# Finding one of the crystals of space group R3 that contain germanium with the wanted formation energy

Which of 10 crystals of space group R3 that contain germanium has a formation energy of −0.501 eV/atom, within 0.090 eV/atom? To answer this, we calculated the formation energy of the candidates one at a time, with r2SCAN in GPAW. As a starting point, the volume per atom of each candidate, obtained in earlier calculations, is given in the table below.

| candidate | volume per atom (Å³) |
|---|---|
| Ge4P5N3 | 14.04 |
| Ge4P7N | 16.60 |
| Mg2TiGeO6 | 10.01 |
| Si7Ge | 18.55 |
| Ge5Sn3 | 24.92 |
| Co4Si3Ge | 10.96 |
| Ru3MoGe4 | 14.54 |
| Ru4Si3Ge | 13.41 |
| RuMo3Ge4 | 15.07 |
| MgCdSiGeO6 | 10.07 |

Among crystals of space group R3 that contain germanium, a larger volume per atom has generally gone together with a higher formation energy in earlier results, so the search was steered accordingly.

The search opened with Ge4P5N3, which gave 0.283 eV/atom. With the value above the target, we moved to MgCdSiGeO6, whose volume per atom of 10.07 Å³ is smaller, and found −2.137 eV/atom. Drawing a straight line through the two most recent results points to a volume per atom of roughly 12.75 Å³. Among the candidates left, Ru4Si3Ge lies closest, at 13.41 Å³, and its calculation returned −0.538 eV/atom. This is the crystal that was sought, so the search ended here after three runs.